# Screening crystals that contain yttrium for a target shear modulus

Goal: one of 11 crystals that contain yttrium with a shear modulus of 126 GPa, within 4 GPa. Candidates are calculated singly with MACE-MPA-0 in MACE.

Earlier calculations provide the volume per atom for all candidates, as follows.

| candidate | structure | volume per atom (Å³) |
|---|---|---|
| YTaMo4 | F-43m | 18.27 |
| CsYNi4As4 | C2/m | 21.07 |
| YSc4InN6 | Pm | 12.28 |
| LaYSi2O7 | C2 | 14.10 |
| Y4Hf2TiSnO14 | C2/m | 12.90 |
| Y2PTe2Se | P-3m1 | 25.76 |
| YSc4N5 | R-3m | 12.19 |
| YAg | CsCl type | 24.38 |
| Lu3YZr4Hf8 | P-6m2 | 24.23 |
| LaY3O6 | Pm | 14.60 |
| YScO3 | P6_3/mmc | 13.86 |

Earlier results for crystals that contain yttrium show that those with a larger volume per atom mostly have a smaller value of shear modulus. I use this to choose the next candidate. The search begins with Lu3YZr4Hf8. Its shear modulus is 40 GPa. Below the target. A crystal with a smaller volume per atom comes next, YScO3 with 13.86 Å³, giving 64 GPa. The result is below the target. Next is YSc4N5, with a smaller volume per atom of 12.19 Å³, which gives 150 GPa. A straight line through the last two results puts the target at a volume per atom of about 12.66 Å³. Of the candidates left, Y4Hf2TiSnO14 comes nearest, with 12.90 Å³, and it gives 99 GPa. That is too low, so I take a crystal with a smaller volume per atom next: YSc4InN6, whose volume per atom is 12.28 Å³. It gives 129 GPa. That matches the target of 126 GPa within the tolerance, and I stop after five runs.